**Screening crystals of space group P3m1 for effective electron mass**

Problem: find one of 13 crystals of space group P3m1 with an effective electron mass of 0.617 mₑ, allowing 0.020 mₑ. Calculations use LAK in VASP, one candidate at a time. Structural relaxation was carried out separately, with PBEsol, prior to these calculations. Earlier calculations give the following values of band gap for the candidates.

| candidate | band gap (eV) |
|---|---|
| ZnCd5SeS5 | 1.66 |
| Al7InN8 | 2.11 |
| AuBiO2 | 1.17 |
| Zn3Cd3Se5S | 1.56 |
| Zn3Be3Se5S | 3.16 |
| Al2GaInN4 | 2.00 |
| ScAlGaN3 | 2.03 |
| Cd5HgTeSe5 | 0.31 |
| CaMgTe2 | 3.06 |
| Cd6TeS5 | 0.32 |
| Zn6TeS5 | 1.00 |
| AlIn2AsP2 | 1.62 |
| MgCd5SeS5 | 1.88 |

For crystals of space group P3m1, earlier results indicate that the effective electron mass is mostly larger where the band gap is larger. The choice of candidates follows this trend.

The first candidate is ScAlGaN3. Its effective electron mass comes out as 0.527 mₑ.

The result falls short of the target. We therefore choose Al7InN8, whose band gap is larger (2.11 eV), and obtain 0.624 mₑ.

This crystal is the one sought, and the search ends.